The question was at which strain along [11-20] under uniaxial stress the uniaxial stress of Te (P3_221) reached 0.21 GPa, within 0.05 GPa. It was answered with PBEsol calculations in VASP. Runs were available for -1.6, -0.8, +0.8 and +1.6 %, and only for these.

A first run was made at −0.8 %. It gave −0.26 GPa.

It is known that more stretching needs more tensile stress. With the value too low, +1.6 % was chosen next and gave 0.45 GPa.

A linear estimate from the last two runs put the target at about +0.79 %. The run was made at +0.8 %, the closest setting available, and gave 0.24 GPa.

This lay close enough to 0.21 GPa, and the search was ended after three runs.